# Locating the pressure at which ZnO (zinc blende) reached the desired lattice parameter a

In this section, the pressure was sought at which the lattice parameter a of ZnO (zinc blende) reached 4.4658 Å to within 0.0050 Å. The runs were made with PBEsol in GPAW. Only the settings 0, 3, 6, 9 and 12 GPa were open to calculation.

The search began at 12 GPa, where the value came out at 4.4451 Å.
So far the result had been too low. It is known that pressure usually shortens the lattice parameters. The search therefore moved to 6 GPa, and this gave 4.4939 Å.
A linear estimate from the last two runs placed the target near 9.5 GPa. The run was made at the nearest available setting, 9 GPa, and gave 4.4686 Å.
This result met the target of 4.4658 Å within the tolerance, which ended the search after three runs.